This section searches for the pressure that gives AlP (zinc blende) a mean nearest-neighbour distance of 2.3582 Å, with a tolerance of 0.0007 Å. All runs use PBEsol, as implemented in GPAW. The available settings are limited to 0, 0.5, 1 and 1.5 GPa.

We start at 0 GPa, which gives 2.3713 Å. The value so far is too high. Since pressure usually brings the atoms closer together, the next setting is 0.5 GPa, which gives 2.3668 Å.

A straight line through the two latest runs meets the target at roughly 1.46 GPa. The next run is therefore at 1.5 GPa, the nearest available setting, giving 2.3581 Å. This meets the target of 2.3582 Å within the tolerance, and no further runs are needed.